The question addressed here is which of 12 crystals that contain calcium has an elastic constant C33 of 162 GPa, within 7 GPa. The elastic constant C33 is calculated for one candidate at a time with MACE-MPA-0 in MACE.

The formation energies of the candidates are known from previous calculations and are given below.

```
candidate   structure  formation energy (eV/atom)
CaCoNiAs2       I-4m2                       -0.62
BaCaSn2O6      P4/mmm                       -2.28
CaPbSb4O12      P-31m                       -1.85
Ca3AlN3        P4/mmm                       -0.83
CaPbP           P-6m2                       -0.32
CaBeSeS          P3m1                       -1.06
CaEu          WC type                        0.00
CaRu2O6         P-31m                       -1.57
CaMgSO            R3m                       -2.18
CaAg4As2         R-3m                       -0.29
CaInAs       P6_3/mmc                       -0.45
CaTaB4C4         P4/m                       -0.07
```

In crystals that contain calcium, a higher formation energy has usually been associated with a lower elastic constant C33. This observation, limited to crystals that contain calcium, guides the order in which candidates are examined. The initial candidate, Ca3AlN3, gives a value of 108 GPa. The value lies below the target. The next candidate is therefore CaRu2O6, with a lower formation energy of -1.57 eV/atom, and its calculation yields 59 GPa. The calculation for CaRu2O6 departs from the target rather than approaching it. This indicates that other factors besides the formation energy play a part. The search goes on. Since the value falls short of the target, the search turns to a crystal with a lower formation energy, namely CaMgSO (-2.18 eV/atom). The result is 159 GPa. The result matches the target of 162 GPa, so this crystal is the one sought, found after three runs.